Calculations with GLLB-SC, performed in GPAW, are used to determine the pressure at which AlBN2 (Pmm2) attains a minimum direct gap of 4.668 eV, within 0.004 eV. These calculations used structures relaxed in advance with r2SCAN+D3(BJ). Results may be obtained at 0, 1.5, 3 and 4.5 GPa, but not at intermediate or other settings.

Starting at 0 GPa, the calculation gives 4.587 eV.

The value from the first run was too low, and that run already used an extreme setting. So the search can only go one way. 1.5 GPa comes next and gives 4.610 eV.

A linear estimate from the last two runs places the target near 5.3 GPa. The closest available setting is 4.5 GPa, which gives 4.670 eV.

This satisfies the tolerance. In total the search comprised three runs.